A search over the pressure for a target lattice parameter a of AlNi (CsCl type)

This search targets a lattice parameter a of 2.838 Å (within 0.001 Å) for AlNi (CsCl type) by varying the pressure. All runs use PBEsol in VASP 6.6.1. Only the settings 0, 1.5, 3 and 4.5 GPa could be computed, so the answer has to be chosen from among them.

I begin at 0 GPa, where I find 2.862 Å. At this point my result was too high. It is known that pressure usually shortens the lattice parameters, so the next setting I chose was 1.5 GPa, and it yielded 2.854 Å. A linear estimate from the last two points gives about 4.5 GPa. I therefore run at 4.5 GPa, the nearest available setting, and get 2.839 Å. The result agrees with 2.838 Å within the tolerance, which concluded the search. In total I made three runs.